At which strain along [100] under uniaxial stress does the volume per atom of MgZn3Si2Sn2N8 (C2) come to 11.715 Å³, within 0.007 Å³? We answer this with PET-OMAD-S+D3(BJ) calculations in UPET 0.3.1. The settings we can compute are limited to -1.2, 0, +1.2 and +2.4 %.

The starting point is 0 %, with a result of 11.626 Å³. The value so far is too low. Since stretching a crystal usually gives it more volume, the next setting to try is +2.4 %, which gave 11.716 Å³. We have our answer: +2.4 %, with a result of 11.716 Å³. That took two runs.